Finding the pressure that gives WMo3Se2S6 (Imm2) a chosen density

This protocol describes a search for the pressure at which the density of WMo3Se2S6 (Imm2) equals 6.204 g/cm³ within 0.010 g/cm³. All runs use PET-MAD-S 1.6+D3(BJ) in UPET. Each run must use one of the settings 0, 0.5, 1 and 2 GPa. Other settings are not available.

We start at 0 GPa and obtain 6.135 g/cm³.

Known from physics: pressure raises the density. With the current value too low, the search moves to 0.5 GPa and obtains 6.205 g/cm³.

The result is within the tolerance, which completes the search. In total we made two runs.